The task is to find the share of Mo replaced by V giving Mo (bcc) a bulk modulus of 272 GPa, to within 3 GPa. Runs are done with PBEsol in Quantum ESPRESSO 7.5. At present, runs can be done only at 0, 25, 50, 75 and 100 %.

Run 1 at 25 % gives 264 GPa. The value is too low. With one run the direction is unknown, so we try 50 %, which gives 244 GPa. The last step went the wrong way, so the next run is at 0 %, on the other side. It gives 281 GPa. No setting meets the target. 0 % and 25 % are neighbours and bracket 272 GPa, yet both miss the tolerance. Closest: 25 %, at 264 GPa. Linear interpolation places the target near 13 %.